Biaxial strain in the (100) plane as a means of setting the density of Nb3Cr2N5 (C2/m)

This page records a search for the biaxial strain in the (100) plane that brings the density of Nb3Cr2N5 (C2/m) to 7.33 g/cm³ (tolerance 0.02 g/cm³), using PBE as implemented in the unnamed plane-wave code. Runs can be carried out at 0, +1.2, +2.4 and +3.6 % and at no other settings.

A first calculation at +3.6 % gives a value of 7.13 g/cm³. So far the value is too low. It is known that stretching a crystal usually lowers its density. The search therefore continues with +1.2 %, and the result is 7.34 g/cm³. The result is within the tolerance, so no further runs are needed. The search required two runs in total.